I want to know at which thickness of a film with (010) faces the density of states near the Fermi level of PbBi (P2_1/m) reaches 0.410 states/eV per atom, within 0.004 states/eV per atom. I answer this with PBEsol calculations in VASP 6.6.1. The available runs cover 4.5, 9, 13.4 and 17.9 Å and nothing in between.

The run at 13.4 Å comes out at 0.500 states/eV per atom.

Since the result is too high and one point gives no direction, I add a run at 17.9 Å. It gives 0.501 states/eV per atom.

The last step went the wrong way, so I try 9 Å, on the other side. It gives 0.420 states/eV per atom.

The last step went the right way but not far enough, so I go further, to 4.5 Å. It gives 0.411 states/eV per atom.

That is within the tolerance, so I ended the search here after four runs.